Task: find the strain along [100] under uniaxial stress at which NbWO4 (Cmmm) has a mean nearest-neighbour distance of 1.977 Å ± 0.001 Å, using PBEsol in the unnamed plane-wave code. Only -2.4, -1.6, -0.8 and 0 % are available as settings for the runs.

At 0 %, the first result is 1.990 Å.

The current result is too high. Because stretching a crystal usually moves its atoms apart, the step goes to -1.6 %. It gives 1.981 Å.

From a straight line through the last two points, the target lies at about -2.31 %. At -2.4 %, the nearest available setting, the run gives 1.977 Å.

That meets the target 1.977 Å within the tolerance. Search complete after three runs.